# NbWS4 (P-6m2): the biaxial strain in the (0001) plane for a given mean nearest-neighbour distance

This search looks for the biaxial strain in the (0001) plane that gives NbWS4 (P-6m2) a mean nearest-neighbour distance of 2.4157 Å ± 0.0007 Å. The runs are made with LDA in GPAW. Runs are possible only at -1, -0.5, 0, +0.5 and +1 %.

The first run, at 0 %, gives 2.4127 Å.

So far the value is too low. It is known that stretching a crystal usually moves its atoms apart. This points to +0.5 % as the next setting. The result is 2.4160 Å.

This lies within the tolerance. The search ends after two runs.

Interpolated between the runs, the setting for exactly 2.4157 Å is about +0.455 %.